The task is to find, among 12 crystals that contain lead, one with a minimum direct gap of 1.736 eV, to within 0.070 eV. Each candidate needs its own PBE calculation in VASP.

Previous calculations supply the formation energy of all candidates, listed below.

| candidate | structure | formation energy (eV/atom) |
|---|---|---|
| Sn2Pb4Sb2O13 | Imm2 | −1.4850 |
| ZnPb3Se3S | R3m | −0.4521 |
| ZrHfPb2O6 | Amm2 | −2.5424 |
| CdPbSeS | Cm | −0.5017 |
| PbSe | rock salt | −0.5716 |
| Hf2SnPb3O9 | P4/mmm | −2.1618 |
| ZnPb3Te3Se | R3m | −0.3253 |
| CaSn2PbO6 | Amm2 | −1.7708 |
| LuTaPb2O6 | R3 | −2.3041 |
| Ta2Sn2Pb4O13 | Imm2 | −1.9619 |
| ZrTiPb2O6 | Fm-3m | −2.3846 |
| CdPb3S4 | R-3m | −0.5221 |

Past results for crystals that contain lead guide the search. In these crystals a higher formation energy mostly means a smaller minimum direct gap.

First you compute Hf2SnPb3O9 and get 2.532 eV. To bring the value down, you take Sn2Pb4Sb2O13, with a higher formation energy (−1.4850 eV/atom), and obtain 1.755 eV. The value is close enough to 1.736 eV, so this crystal is the answer.